What biaxial strain in the (0001) plane puts the density of AlP (wurtzite) at 2.274 g/cm³? Within 0.005 g/cm³ is good enough. We try settings one by one with r2SCAN in VASP. Runs are possible at -1, 0, +1 and +2 %. That's the full list.

At 0 %, the result is 2.348 g/cm³. That's our starting point. Right now we are too high. Here is the physics: stretching a crystal usually lowers its density. That points to +2 %. The result is 2.277 g/cm³. This one is within the tolerance. So we are finished. It took two runs.